**MgZn3O4 (Cm): finding the pressure that gives a chosen volume per atom**

The task is to find the pressure that gives MgZn3O4 (Cm) a volume per atom of 12.08 Å³, to within 0.03 Å³. The volume per atom is calculated with CHGNet 0.3.0 in the chgnet package. Calculations can be run only at the settings 0, 2.5, 5 and 7.5 GPa.

At 0 GPa, the calculation yields 12.36 Å³.

The value so far is too high. It is known that pressure lowers the volume per atom. The next setting is therefore 5 GPa, on the side this points to. It gives 11.88 Å³.

A straight line through the last two runs reaches the target at about 2.9 GPa. The nearest available setting is 2.5 GPa, and it gives 12.10 Å³.

The tolerance is satisfied. The search therefore ends.

The table below lists all runs described above in the order in which they were made.

```
pressure (GPa),volume per atom (Å³)
0,12.36
5,11.88
2.5,12.10
```